I looked among 8 crystals of space group P6_3mc that contain nitrogen for a mean nearest-neighbour distance of 2.008 Å, within 0.009 Å. The mean nearest-neighbour distance was calculated for one candidate after another, with PBE in VASP. I already had the mean atomic mass for each candidate, as given below.

| candidate | mean atomic mass (u) |
|---|---|
| AlGa2N3 | 34.74 |
| WMo3N4 | 65.96 |
| AuGeN | 94.54 |
| LiRuN | 40.67 |
| GaInN2 | 53.14 |
| AlNO4 | 17.50 |
| MoN | 54.98 |
| Al3GaPN3 | 27.96 |

Among crystals of space group P6_3mc that contain nitrogen, earlier results show that those with a higher mean atomic mass mostly have a larger mean nearest-neighbour distance. I used this to guide the choice.

My first calculation was for WMo3N4. The result is 2.152 Å.

That is too high, so I turned next to a crystal with a lower mean atomic mass: GaInN2, whose mean atomic mass is 53.14 u. It gives 2.005 Å.

This is the crystal sought, with a value that matches 2.008 Å within the tolerance.